## Selection of a crystal with a prescribed band gap from crystals of space group Cm that contain sulfur

The aim is to identify, among 12 crystals of space group Cm that contain sulfur, a crystal whose band gap is 0.281 eV to within 0.060 eV. Candidates are calculated one after another with r2SCAN using VASP 6.6.1. Before the present calculations, each structure was relaxed with PBE.

The mean atomic mass, known for all candidates, is given in the table below.

| candidate | mean atomic mass (u) |
|---|---|
| Ge2Bi2Te4S | 122.9 |
| CsLiH4SO5 | 21.3 |
| Mg3Sn2PbSe3S3 | 70.9 |
| Mg2Cd6Se5S3 | 75.9 |
| Cd3Se2S | 87.9 |
| InCd2SbS4Br2 | 74.9 |
| AlGa3S6 | 42.9 |
| Cd2SeS | 84.0 |
| Ti2Si2SN4O | 25.6 |
| Cs5AgSe2S | 106.9 |
| Mg3SnPb2Se3S3 | 78.3 |
| Cd2Pb8Te5S5 | 134.0 |

For crystals of space group Cm that contain sulfur, earlier results indicate that mean atomic mass and band gap mostly move in opposite directions. Candidates with a higher mean atomic mass are therefore expected to have a smaller band gap. The first calculation, for CsLiH4SO5, yields 4.946 eV. To bring the result down, a crystal with a higher mean atomic mass is chosen, namely Ge2Bi2Te4S at 122.9 u, and it yields 0.309 eV. The result is close enough to 0.281 eV, so this is the crystal that was looked for. The search took two runs.